### The effective hole mass of SiO2 (P4_32_12) as a function of strain along [100] under uniaxial stress: locating the target

For SiO2 (P4_32_12), we are looking for the strain along [100] under uniaxial stress that gives an effective hole mass of 1.76 mₑ within 0.01 mₑ. Each run is a PBEsol calculation in Quantum ESPRESSO. The available settings are -1.5, -0.75, 0, +0.75 and +1.5 %, and nothing in between can be run.

We started at 0 % and got 1.81 mₑ. Since the value is too high and one run can't show the direction, we checked +1.5 % as well, which gives 1.75 mₑ. We are now within the tolerance of the target, so no further runs are needed. In total the search took two runs. If we interpolate between the runs, a value of exactly 1.76 mₑ corresponds to about +1.250 %.